The question was at which biaxial strain in the (110) plane the mean nearest-neighbour distance of KLaSn2O6 (P4/mmm) reaches 2.194 Å, within 0.002 Å. I answered it with r2SCAN+rVV10 calculations in the unnamed code. The setup allows runs at -1, 0, +1 and +2 %, but not at any other setting.

The run at −1 % came first, with 2.164 Å. With the current value too low, and given that stretching a crystal usually moves its atoms apart, the sensible next step was +1 %. It produced 2.186 Å. The last two runs, joined by a straight line, point to roughly +1.7 %. I used +2 %, the closest available, and it gave 2.195 Å. This lands close enough to the target of 2.194 Å, and the search ended after three runs.

For reference, here are all of these runs in a table, in the order they were done.

```
strain (%)  mean nearest-neighbour distance (Å)
−1                                        2.164
1                                         2.186
2                                         2.195
```